# Tuning the in-plane stress of Ir (hcp) through the biaxial strain in the (0001) plane

The question is at which biaxial strain in the (0001) plane the in-plane stress of Ir (hcp) reaches 4.59 GPa, within 1.00 GPa. It is answered by PET-MAD-S 1.6 calculations in UPET. Only the settings -2, -1, +1 and +2 % can be used for the runs.

At -1 %, a value of -5.87 GPa is found in the first run.

Because more stretching needs more tensile stress, a value that is too low indicates on which side the next setting should lie. The setting +1 % was taken and yielded 4.91 GPa.

This result is accepted, as it falls within the tolerance of the target. The search required two runs.